Exercise: matching a mean nearest-neighbour distance within a set of crystals that contain germanium

Suppose a mean nearest-neighbour distance of 2.66 Å is required, within 0.04 Å. Which of 16 crystals that contain germanium provides it? We calculate candidates one at a time, using UPET 0.3.1 with PET-OMAD-S.

The mean atomic mass of each candidate is already known and listed below.

| candidate | mean atomic mass (u) |
|---|---|
| Si7GeC6 (Cm) | 24.38 |
| Ge7SnSb4 (P2) | 92.85 |
| GeSn2C2 (R3m) | 66.81 |
| ZrSiGeC (P3m1) | 50.99 |
| Si2Ge (P-3m1) | 42.93 |
| Mg2SiGeN4 (I-4) | 25.67 |
| Ge3SnS4 (Pm) | 58.10 |
| SiGe2Sn5 (R3m) | 95.86 |
| Ge2SnPb3C2 (P3m1) | 113.70 |
| Si2Ge4SnPb (Cm) | 84.07 |
| Si4GeSn3 (P-43m) | 67.64 |
| Si3Ge5Sn2 (Imm2) | 68.48 |
| HfGe2N4 (R3m) | 54.25 |
| GeSn (P2_1) | 95.67 |
| Ge2Bi2Te5 (Cm) | 133.47 |
| ScGe (Cmcm) | 58.79 |

Earlier results for crystals that contain germanium show that those with a higher mean atomic mass mostly have a larger mean nearest-neighbour distance. This guides the choice of the next candidate. To start, we take Si2Ge4SnPb, which gives 2.47 Å. Too low, then. Next is SiGe2Sn5, whose mean atomic mass of 95.86 u is higher, and it yields 2.65 Å. With this crystal the search ends after two runs.